# Control of the density of BAs (zinc blende) by strain along [111] under uniaxial stress

The aim was to find the strain along [111] under uniaxial stress that brings the density of BAs (zinc blende) to 5.270 g/cm³, within 0.007 g/cm³. The calculations used LDA in Quantum ESPRESSO. Calculations are available only at 0, +1.2, +2.4 and +3.6 %.

At +2.4 %, the first calculation gave 5.221 g/cm³.

So far the result is too low. It is known that stretching a crystal usually lowers its density. The search therefore moves to 0 %. There the value is 5.320 g/cm³.

From the last two runs, a linear estimate puts the target at about +1.2 %. The run at the nearest setting, +1.2 %, yielded 5.270 g/cm³.

This lies within the tolerance of the target value. No further runs are needed.

The table that follows reports each run in the order of calculation.

```
strain (%),density (g/cm³)
2.4,5.221
0,5.320
1.2,5.270
```